Which of 14 films with (010) faces reaches a density of states near the Fermi level of 0.547 states/eV per atom, within 0.030 states/eV per atom? We answer this with PBE in Quantum ESPRESSO 7.5, calculating one candidate at a time. Earlier calculations give the mean nearest-neighbour distance of each candidate, listed below.

| candidate | crystal structure | film | mean nearest-neighbour distance (Å) |
|---|---|---|---|
| TiNb2C3(010) | Immm | 8.9 Å | 2.13 |
| HfSi(010) | NiAs type | 9.7 Å | 2.68 |
| HfMo(010) | Cmmm | 12.3 Å | 2.77 |
| ZrHf4N5(010) | Immm | 6.8 Å | 2.21 |
| WP2(010) | Cmc2_1 | 11.2 Å | 2.29 |
| TaNbMo2(010) | – | 9 Å, Nb at the surface | 2.73 |
| TiTaW2(010) | Cmm2 | 4.6 Å | 2.65 |
| Al2Ni3Sb2(010) | Cm | 5.9 Å | 2.48 |
| W2MoSi5Ge(010) | Cm | 6.9 Å | 2.55 |
| LiBC5(010) | Amm2 | 15.3 Å | 1.54 |
| HfCo2WSi2(010) | Pmc2_1 | 7.1 Å | 2.40 |
| PtIrO4(010) | Cmmm | 9.7 Å | 1.98 |
| Ta2NbC3(010) | Immm | 6.7 Å | 2.16 |
| NbW2(010) | Cmmm | 6.8 Å | 2.74 |

This trend holds for films with (010) faces in earlier results: as the mean nearest-neighbour distance gets larger, the density of states near the Fermi level mostly gets higher. It guides which candidate comes next.

First, we calculate HfSi(010) and obtain 0.318 states/eV per atom.

Since the value is too low, we move to a larger mean nearest-neighbour distance and calculate NbW2(010) (2.74 Å), which yields 0.934 states/eV per atom.

Since the value is too high, we move to a smaller mean nearest-neighbour distance and calculate TaNbMo2(010) (2.73 Å), which yields 0.841 states/eV per atom.

The results so far and the search rule suggest that the wanted crystal should have a mean nearest-neighbour distance between 2.68 Å and 2.73 Å. No untried candidate falls in this range, so the search stops here. Across three runs, the closest value is 0.318 states/eV per atom, for HfSi(010).